Screening crystals that contain silicon by band gap

We look for the crystal among 15 crystals that contain silicon whose band gap is 4.322 eV, within 0.300 eV, and calculate the band gap of one candidate at a time with HSE06 in VASP. Before these calculations, the crystal structures had been relaxed with PBE. The table below lists the mean atomic mass of each candidate, which is already known.

| candidate | mean atomic mass (u) |
|---|---|
| ZrSiN2O (Cc) | 32.66 |
| Si5GeN8 (R-3m) | 23.22 |
| ScInSi2O7 (C2) | 29.81 |
| HfSi2O6 (C2) | 36.74 |
| Si3N4 (P6_3/m) | 20.04 |
| Si3Ge9Sn4 (Cm) | 75.80 |
| Si6GeSn5 (P3m1) | 69.56 |
| LaTaSi2O8 (I-4m2) | 42.00 |
| SiGe3O8 (C2/m) | 31.16 |
| Mg2HfSiO6 (R3) | 35.12 |
| Mg4SiGe (P4/mmm) | 32.99 |
| ZrSi3Ge4 (P3m1) | 58.25 |
| Si3GeO8 (C2) | 23.74 |
| SnSiO4 (Cc) | 35.13 |
| HfSi2GeO8 (I-4m2) | 36.27 |

Earlier results indicate that, within crystals that contain silicon, the band gap is mostly smaller where the mean atomic mass is higher. This trend guides the selection.

First in line is Si3GeO8, with a calculated band gap of 6.563 eV. To bring the result down, the next candidate is HfSi2O6, whose mean atomic mass of 36.74 u is higher. It gives 6.717 eV. Against expectation, HfSi2O6 lands further from the target. The mean atomic mass alone does not govern the result, so we keep searching. To bring the result down, the next candidate is LaTaSi2O8, whose mean atomic mass of 42.00 u is higher. It gives 4.515 eV. This crystal is the one the search looks for, so the search ends.